The task: find the share of Zr replaced by Hf that gives BaZrO3 (cubic perovskite) a volume per atom of 14.984 Å³, within 0.020 Å³. We calculate with SevenNet-l3i5 in SevenNet 0.13.0. We can run the calculation only at 0, 25, 50 and 75 %.

We start at 50 %. The result is 15.130 Å³.

The result lies too high. A single run cannot show the trend. We test 25 % and get 15.271 Å³.

A straight line through the last two runs reaches the target at about 76 %. The nearest available setting is 75 %. It gives 14.990 Å³.

This lies within the tolerance of the target, so the search ends.